Finding a chosen volume per atom among crystals of space group Cmmm that contain molybdenum

Target: a volume per atom of 17.084 Å³, within 0.100 Å³, for one of 9 crystals of space group Cmmm that contain molybdenum. Calculations are done one at a time with CHGNet 0.3.0 in the chgnet package.

The mean atomic mass, already known, is listed for each candidate:

<table>
<tr><th>candidate</th><th>mean atomic mass (u)</th></tr>
<tr><td>HfTi2MoO8</td><td>42</td></tr>
<tr><td>MoTe2O9</td><td>41</td></tr>
<tr><td>NbMo</td><td>94</td></tr>
<tr><td>TaMo</td><td>138</td></tr>
<tr><td>TiMo</td><td>72</td></tr>
<tr><td>WMo</td><td>140</td></tr>
<tr><td>W2MoO9</td><td>51</td></tr>
<tr><td>Cr2MoO9</td><td>29</td></tr>
<tr><td>Re2MoO9</td><td>51</td></tr>
</table>

For crystals of space group Cmmm that contain molybdenum, earlier results link a higher mean atomic mass with a larger volume per atom in most cases. Candidates are picked with this in mind.

1. The first calculation, for TiMo, gives 16.085 Å³.
2. The result is below target. Next comes NbMo, whose mean atomic mass is higher at 94 u, and it gives 17.031 Å³.

This crystal fits the target, and the search ends after two runs.